## Selection by effective hole mass among crystals that contain hafnium

Of 14 crystals that contain hafnium, the one whose effective hole mass equals 0.609 mₑ to within 0.070 mₑ is to be identified. Calculations are done singly, with PBEsol using VASP.

The table below lists the band gap of the candidates, taken from previous calculations.

```
candidate             band gap (eV)
HfGeO4 (I4_1/amd)               4.2
Zr2HfPb3S9 (P3m1)               0.6
Sr2HfPbO6 (P4/m)                1.6
Sr3HfPb2O9 (Cmmm)               0.7
Hf2TiSiO8 (Cmm2)                2.1
ZrHfPb2O6 (Pm)                  2.6
Hf2SnPb3O9 (P3m1)               3.0
Mg4HfTiSe8 (P222_1)             0.6
Zr3HfO8 (P2)                    4.3
LaHfNO2 (I2_12_12_1)            2.4
ZrHfInTlO6 (Cm)                 2.7
Hf2CO6 (C2)                     4.0
Hf3Si3N8 (P31c)                 2.3
HfSi2GeO8 (P222_1)              3.6
```

Previous results for crystals that contain hafnium point to a common tendency, namely that a larger band gap mostly accompanies a larger effective hole mass. This informs the choice.

1. The first calculation, for Hf2SnPb3O9, yielded 0.870 mₑ.
2. As the value is too high, the search moved to a smaller band gap, choosing ZrHfPb2O6 (2.6 eV). The calculation gave 0.567 mₑ.

This identifies the crystal in question, and no further candidates were examined.